# Tuning of CdS (zinc blende) toward a target volume per atom by means of the share of Cd replaced by Zn

The share of Cd replaced by Zn at which the volume per atom of CdS (zinc blende) reaches 19.179 Å³, within 0.300 Å³, is determined from calculations with PBEsol in the unnamed code. Only the settings 0, 25, 50, 75 and 100 % could be sampled in the runs.

A first run at 0 % gives 24.697 Å³. Since the value at the extreme setting used first was too high, the search was continued on the only remaining side, with 25 %. A value of 23.209 Å³ was obtained. The last two runs define a straight line that meets the target near 93 %. The closest setting that can be used is 100 %, which gives 19.213 Å³. The target value, 19.179 Å³, is thus reached within the tolerance, and the search was stopped.